Using MACE-MPA-0 in MACE 0.3.16, the elastic constant C12 is calculated for one candidate after another, in order to find which of 17 crystals of space group I-4m2 that contain germanium reaches 33.06 GPa within 3.00 GPa.

The values of formation energy from earlier calculations are collected in the following table.

```
candidate	formation energy (eV/atom)
HfGe2SnO8	-2.2048
LaGeAs	-0.8074
GeSnO4	-1.7064
YTaGe2O8	-2.5215
ZrNbGe2O8	-2.4181
TiNbSiGeO8	-2.5418
LaTaSiGeO8	-2.7329
Ge5Sn2Pb3	0.1658
Ti3NiPt2Ge3	-0.7657
CeCuAgGe2	-0.4079
Si2Ge3Sn	0.0699
SiGeO4	-2.2042
LuNbSiGeO8	-2.7675
Si2Ge3Pb	0.1557
HfSi4Ge2C3	0.1136
Si3GeSn2	0.1259
ZrSi2Ge3	0.1777
```

The choice is guided by earlier results for crystals of space group I-4m2 that contain germanium: where the formation energy is higher, the elastic constant C12 mostly takes a smaller value.

The first crystal calculated is ZrNbGe2O8, with a result of 65.67 GPa. The value is too high. Taking LaGeAs next, whose formation energy is −0.8074 eV/atom and thus higher, gives 57.15 GPa. To lower the result, the search moves to a higher formation energy: ZrSi2Ge3, with 0.1777 eV/atom, gives 31.27 GPa. This crystal is therefore the one sought, and the search ends.